Which of 11 crystals of space group Immm has an effective hole mass of 0.4 mₑ, within 0.1 mₑ? I calculate the effective hole mass with PBEsol in VASP, one candidate at a time.

From earlier calculations I already have the band gap for every candidate:

\begin{tabular}{lr}
\hline
candidate & band gap (eV) \\
\hline
Si2SnCO8 & 2.7 \\
Hf2GeSnO8 & 2.0 \\
ScIn2N3 & 0.8 \\
Si3GeO8 & 3.8 \\
ZrGe3O8 & 1.6 \\
MgPb2Se2S & 0.6 \\
Na2PtS2 & 0.6 \\
ZrSn3O8 & 1.7 \\
Sc4InN5 & 0.5 \\
LiC & 3.2 \\
ZrSi3O8 & 3.1 \\
\hline
\end{tabular}

Earlier results for crystals of space group Immm show that those with a larger band gap mostly have a larger effective hole mass. I use this to choose the next candidate.

First I calculate Na2PtS2 and get 1.1 mₑ. That is too high, so I take a crystal with a smaller band gap next: Sc4InN5, whose band gap is 0.5 eV. It gives 0.5 mₑ. This crystal meets the target, and I end the search.